## Search for the share of Cd replaced by Co that sets the volume per atom of CdO (rock salt)

Using PBEsol in VASP 6.6.1, runs at several settings of the share of Cd replaced by Co are made until the volume per atom of CdO (rock salt) lies within 0.2 Å³ of 9.1 Å³. Calculations are available only at 0, 25, 50, 75 and 100 %.

At 50 %, the first run yields 11.3 Å³.

The result is too high. With only one point the direction is unknown, so the next run is at 75 %, giving 10.3 Å³.

The change was in the right direction, though too small, so 100 % is tried next, with 9.0 Å³.

With this result inside the tolerance, the search is complete after three runs.